Question: which of 11 crystals of space group I-4m2 has an elastic constant C33 of 412.4 GPa, within 10.0 GPa? The elastic constant C33 is calculated with MACE-MPA-0 in MACE 0.3.16, one candidate at a time.

Earlier calculations give the formation energy of each candidate:

| candidate | formation energy (eV/atom) |
|---|---|
| TaSi2BiO8 | -2.5315 |
| HfGe2SnO8 | -2.2048 |
| In5As4P | -0.2428 |
| Ti3NiPt2Ge3 | -0.7657 |
| SmFeNiSn2 | -0.2878 |
| NbAl2Co | -0.2373 |
| HfSi4Ge2C3 | 0.1136 |
| Al3Ga4BiAs6 | -0.3073 |
| ZrNiRuSi2 | -0.7923 |
| MnCdTeSe | -0.4191 |
| AlIn2N3 | -0.4006 |

For crystals of space group I-4m2, a higher formation energy has mostly gone with a lower elastic constant C33 in earlier results, and the choice follows this.

First candidate: NbAl2Co, with 159.0 GPa.

Since the value is too low, the next candidate has a lower formation energy: TaSi2BiO8, with -2.5315 eV/atom. Result: 414.8 GPa.

This is the crystal sought, and the search stops here after two runs.